At which biaxial strain in the (001) plane does the Fermi velocity of Mo (bcc) come to 8.064 ×10⁵ m/s, within 0.020 ×10⁵ m/s? Calculations with PBEsol in the unnamed code are used to answer this. Calculations are available only at the following settings: -1.6, -0.8, 0, +0.8 and +1.6 %.

Starting at +1.6 %, the result is 7.784 ×10⁵ m/s. The search proceeds to +0.8 % and obtains 7.890 ×10⁵ m/s. This follows from the first run, made at the edge of the range, having returned too low a value, which left only one side to explore.

On a straight line through the two latest runs, the target falls at about -0.51 %. At -0.8 %, the nearest setting, the value is 8.063 ×10⁵ m/s. This value is acceptable, being within the tolerance, and the search concludes with three runs in all.